Which of 14 crystals of space group R3m has a minimum optical phonon frequency of 22 cm⁻¹, within 4 cm⁻¹? The minimum optical phonon frequency was calculated for one candidate at a time with PET-OMAD-S in UPET. The table below gives, for each candidate, the bulk modulus obtained in earlier calculations.

| candidate | bulk modulus (GPa) |
|---|---|
| Sn2Pb5Se2S5 | 52.88 |
| Sc2Al2GaN5 | 165.59 |
| Y2Sc2AlN5 | 188.38 |
| Ti3VWC5 | 275.03 |
| ZnInPTe | 55.59 |
| NbSnC2 | 157.55 |
| Ga8Bi2SbP5 | 60.73 |
| In5As2P3 | 60.11 |
| AlGa3SbP3 | 70.23 |
| TiVMoC2 | 228.65 |
| SiSn2C5 | 149.25 |
| LaZnGaPt | 87.97 |
| Ti2Ta2NbSi5 | 140.12 |
| ScVNO | 210.72 |

Within crystals of space group R3m, the bulk modulus and the minimum optical phonon frequency have mostly risen together in earlier results, those with a higher bulk modulus having a higher minimum optical phonon frequency. The next candidate is chosen accordingly. The first candidate is ScVNO, whose minimum optical phonon frequency comes out as 244 cm⁻¹. As the result exceeds the target, the search moves to a lower bulk modulus. The next candidate, Sn2Pb5Se2S5 (52.88 GPa), yields 25 cm⁻¹. With 25 cm⁻¹, Sn2Pb5Se2S5 reaches the target of 22 cm⁻¹ after two runs.